Calculations with PBEsol in VASP 6.6.1 are used to identify which of 12 crystals of space group P-6m2 has a mean nearest-neighbour distance of 2.1870 Å, within 0.0500 Å. The candidates are treated one at a time. The mean atomic mass of each candidate is already known and is listed below.

```
candidate,mean atomic mass (u)
Ta4NbP5,97.2
ScVAlC,33.7
In2SbAs,106.6
MnGa2GeO6,36.3
Li2GaBC2,19.7
TiNb2N3,45.9
KSr2AsI2,90.5
AgSn2Bi2Sb,147.5
ScGaIn2O6,44.0
BaSrGe2S6,56.3
AlInCu2O4,41.6
LiAl2AgO4,29.1
```

The choice is guided by earlier results for crystals of space group P-6m2, in which those with a higher mean atomic mass mostly also have a larger mean nearest-neighbour distance.

Starting with AlInCu2O4, the calculation gives a mean nearest-neighbour distance of 1.8940 Å. Since the value is too low, a candidate with a higher mean atomic mass follows, namely BaSrGe2S6 with 56.3 u. The calculation gives 2.5747 Å. A straight line through the last two results puts the target at a mean atomic mass of about 47.9 u. Of those left, TiNb2N3 comes nearest (45.9 u), and it gives 2.1795 Å. This crystal is therefore the one sought, and the search ends.